Screening crystals that contain nitrogen for a target band gap

The candidates are 8 crystals that contain nitrogen. The goal is a band gap of 1.713 eV, within 0.100 eV. Each candidate is calculated separately with mBJ in VASP 6.6.1. Before these calculations, the structures had been relaxed with PBEsol. The following table lists the mean atomic mass of the candidates, which is already known.

```
candidate	structure	mean atomic mass (u)
GaInN2	R3m	53.1
Y3Si6N11	P4bm	29.5
Al2InN3	P3m1	35.1
Si3N4	Fd-3m	20.0
YGaIn2N4	I-4	55.5
ScAl5N6	C2/m	22.0
GaBN2	P3m1	27.1
MgSiN2	Pna2_1	20.1
```

Earlier results cover crystals that contain nitrogen. They show that a higher mean atomic mass mostly comes with a smaller band gap. The workflow uses this to pick candidates. Candidate one is GaBN2. It yields 4.216 eV. The value exceeds the target. A crystal with a higher mean atomic mass is chosen next: GaInN2, at 53.1 u. It gives 1.267 eV. This result is too low. The next candidate therefore has a lower mean atomic mass. It is Al2InN3, with a mean atomic mass of 35.1 u. Its result is 2.017 eV. Search outcome: no match. The wanted crystal should have a mean atomic mass between 35.1 u and 53.1 u, according to the results and the rule that guided the search. The remaining candidates all lie outside this range. Of the crystals computed, Al2InN3 came closest, with 2.017 eV.